For Ge3Sn (P-3m1), the density should reach 5.27 g/cm³, within 0.02 g/cm³. The task is to find the biaxial strain in the (0001) plane at which this happens. Each run is a PET-OMAD-S calculation in UPET 0.3.1. We were limited to runs at 0, +1.5, +3 and +4.5 %.

At 0 %, the first run gives 5.45 g/cm³. So far the result is too high. Since stretching a crystal usually lowers its density, the next setting should be +1.5 %. The run with +1.5 % gives 5.33 g/cm³.

The last step was in the right direction. More of the same change is needed. The run at +4.5 % gives 5.11 g/cm³. I drew a straight line through the last two results. It meets the target at about +2.3 %. The nearest setting is +3 %, which gives 5.22 g/cm³. The settings +1.5 % and +3 % are neighbours. The target of 5.27 g/cm³ lies between their results. Neither result is within the tolerance. The closest one is +3 %, with 5.22 g/cm³. A straight line between the two results reaches the target at about +2.3 %.